This section searches 10 crystals of space group P-3m1 for a mean nearest-neighbour distance of 2.048 Å, within 0.030 Å. Each candidate is calculated in turn with PET-OMat-S in UPET 0.3.1.

The candidates and their known mean atomic mass are listed below.

```
candidate	mean atomic mass (u)
Al2GaN3	27.6
CoNiSe2	68.9
Ta2NbC3	81.8
KEuPt2As2	121.8
LaCd2Ge2	101.8
Co3B	46.9
MgZn2N2	36.6
MgAu2C2	88.5
Fe2Pd	72.7
Cr4W3MoN8	60.5
```

Among crystals of space group P-3m1, a higher mean atomic mass mostly goes with a larger mean nearest-neighbour distance. The search uses this to pick candidates.

The first candidate is Ta2NbC3. Its mean nearest-neighbour distance comes out as 2.230 Å.

The value is above the target. The next candidate should have a lower mean atomic mass. CoNiSe2 has 68.9 u, and it gives 2.460 Å.

For CoNiSe2, the value went the wrong way. The mean atomic mass alone does not decide the outcome. The search continues. With the value above the target, Al2GaN3 is chosen for its lower mean atomic mass of 27.6 u. Its result is 2.062 Å.

The target of 2.048 Å is reached within the tolerance. This crystal is the answer, found after three runs.